## Screening crystals that contain iridium for a wanted value of density

The task is to pick from 11 crystals that contain iridium one whose density is 9.404 g/cm³, to within 0.400 g/cm³. I run r2SCAN calculations in VASP 6.6.1 for one candidate after another.

I use the known mean atomic mass of the candidates, given in the following table.

| candidate | structure | mean atomic mass (u) |
|---|---|---|
| IrSe2 | rutile | 116.7 |
| NiIrSi | P-62m | 93.0 |
| Al2CuIr | P4mm | 77.4 |
| NiPd2IrGe2 | P-4m2 | 101.5 |
| Ti2Co3Ir3 | R-3m | 106.1 |
| NiIrSi | half-Heusler | 93.0 |
| AgPt2IrMo4 | Pmm2 | 134.3 |
| LaIr3 | R-3m | 178.9 |
| RhIrW6 | Pm-3 | 174.8 |
| CrIr3 | Cu3Au type | 157.2 |
| Ir2Si | P6_3/mmc | 137.5 |

Earlier results for crystals that contain iridium show that those with a higher mean atomic mass mostly have a higher density. I use this to choose the next candidate. For CrIr3, my first candidate, I obtain 18.823 g/cm³. The value is too high, so the next candidate is NiIrSi (P-62m), with a lower mean atomic mass of 93.0 u. It yields 12.697 g/cm³. To bring the value down I need a lower mean atomic mass, so I calculate Al2CuIr (77.4 u) and find 9.403 g/cm³. That matches the target of 9.404 g/cm³ within the tolerance, so I stop here.